# Search among crystals of four elements for a specified band gap

This search concerns 15 crystals of four elements, of which one with a band gap within 0.10 eV of 1.60 eV is to be found. Each candidate is evaluated separately in GPAW 26.7.0 with PW91. The geometries were taken from an earlier relaxation with PBE.

The mean atomic mass is known for all candidates, as shown in the table.

```json
[
  {"candidate": "TiNbAlC", "structure": "P-3m1", "mean atomic mass (u)": 44.9},
  {"candidate": "Si2GeSnO8", "structure": "Pmmm", "mean atomic mass (u)": 31.3},
  {"candidate": "Li2TaPO6", "structure": "R3", "mean atomic mass (u)": 32.2},
  {"candidate": "Ba2TaBiO6", "structure": "P4/mmm", "mean atomic mass (u)": 76.1},
  {"candidate": "Sn2Te2SeS", "structure": "Pm", "mean atomic mass (u)": 100.6},
  {"candidate": "Al3Ga2InN6", "structure": "Cm", "mean atomic mass (u)": 34.9},
  {"candidate": "SrTi2SnO6", "structure": "P4/mmm", "mean atomic mass (u)": 39.8},
  {"candidate": "AlGaIn2P4", "structure": "Pmm2", "mean atomic mass (u)": 56.3},
  {"candidate": "FeCu2SnSe4", "structure": "Fmm2", "mean atomic mass (u)": 77.2},
  {"candidate": "AlGa2SbAs2", "structure": "Cm", "mean atomic mass (u)": 73.0},
  {"candidate": "ZrHfTi2O8", "structure": "I-4m2", "mean atomic mass (u)": 41.1},
  {"candidate": "AlGa4BiN6", "structure": "P3m1", "mean atomic mass (u)": 49.9},
  {"candidate": "ZrTiNi2O6", "structure": "R3", "mean atomic mass (u)": 35.2},
  {"candidate": "NaTi2BiO6", "structure": "P4mm", "mean atomic mass (u)": 42.4},
  {"candidate": "Ba2TiSnO6", "structure": "Amm2", "mean atomic mass (u)": 53.7}
]
```

In earlier results for crystals of four elements, the mean atomic mass and the band gap mostly move in opposite directions: a higher mean atomic mass goes with a smaller band gap. This trend is used in selecting the next candidate. Starting with FeCu2SnSe4, a value of 0.00 eV was obtained. As the last result is too low, AlGa4BiN6, with a lower mean atomic mass (49.9 u), was calculated next and gave 0.00 eV. Being below the target, the result points to a lower mean atomic mass. For Si2GeSnO8 (mean atomic mass 31.3 u), the calculation gave 1.79 eV. A straight line through the last two results put the target at a mean atomic mass of about 33.3 u. Of the remaining candidates, Li2TaPO6 came nearest (32.2 u) and gave 3.56 eV. The value obtained for Li2TaPO6 runs counter to the rule of thumb, indicating that the mean atomic mass is not all that matters. The search is therefore continued. As the last result is too high, TiNbAlC, with a higher mean atomic mass (44.9 u), was calculated next and gave 0.00 eV. Joining the last two results by a straight line, the target corresponds to a mean atomic mass of approximately 39.2 u. The calculation for SrTi2SnO6, the nearest remaining candidate at 39.8 u, gave 1.59 eV. The result lies within the tolerance, and the crystal is taken as the one that was looked for.